The question is at which biaxial strain in the (10-10) plane the mean nearest-neighbour distance of Si3N4 (P31c) reaches 1.7493 Å, within 0.0007 Å. Calculations with PBE in VASP 6.6.1 answer it. Runs can be carried out at 0, +0.8, +1.6 and +2.4 % and at no other settings.

The first run is at 0 %. It gives 1.7393 Å. The last value was too low. It is known that stretching a crystal usually moves its atoms apart. We therefore try +1.6 %. With this setting the result is 1.7496 Å.

With 1.7496 Å at +1.6 %, the target is met. The search took two runs. By interpolation, the setting for exactly 1.7493 Å is about +1.553 %.